## Screening crystals that contain phosphorus for a chosen Young's modulus

Among 12 crystals that contain phosphorus, we look for a Young's modulus of 133.58 GPa within 6.00 GPa. Candidates are run one after another, with PBE in VASP 6.6.1. For each candidate, the mean nearest-neighbour distance is known from earlier calculations:

```json
[
  {"candidate": "Li2MgPbP2O8", "structure": "P-3", "mean nearest-neighbour distance (Å)": 1.742},
  {"candidate": "Mg2CdPI2Cl", "structure": "P4/mmm", "mean nearest-neighbour distance (Å)": 2.843},
  {"candidate": "TaVP2", "structure": "Imm2", "mean nearest-neighbour distance (Å)": 2.443},
  {"candidate": "Al6As3PN2", "structure": "P31m", "mean nearest-neighbour distance (Å)": 2.139},
  {"candidate": "Al5P4N", "structure": "Imm2", "mean nearest-neighbour distance (Å)": 2.198},
  {"candidate": "GaIn4As3P2", "structure": "Imm2", "mean nearest-neighbour distance (Å)": 2.583},
  {"candidate": "Ga6PN5", "structure": "P31m", "mean nearest-neighbour distance (Å)": 2.006},
  {"candidate": "Al3In3Sb2As3P", "structure": "P31m", "mean nearest-neighbour distance (Å)": 2.541},
  {"candidate": "Al2Ga3As4P", "structure": "R3m", "mean nearest-neighbour distance (Å)": 2.452},
  {"candidate": "NaLaPI", "structure": "P4/mmm", "mean nearest-neighbour distance (Å)": 3.022},
  {"candidate": "In5As2P3", "structure": "I-4m2", "mean nearest-neighbour distance (Å)": 2.608},
  {"candidate": "KScPBr", "structure": "R3m", "mean nearest-neighbour distance (Å)": 2.851}
]
```

Earlier results show a trend for crystals that contain phosphorus. A larger mean nearest-neighbour distance usually comes with a lower Young's modulus. We choose candidates with this in mind. The search begins with Al2Ga3As4P. The result is 103.53 GPa. Below target. Al5P4N has a smaller mean nearest-neighbour distance, 2.198 Å, and gives 132.54 GPa. That is the crystal we were after. The search ends.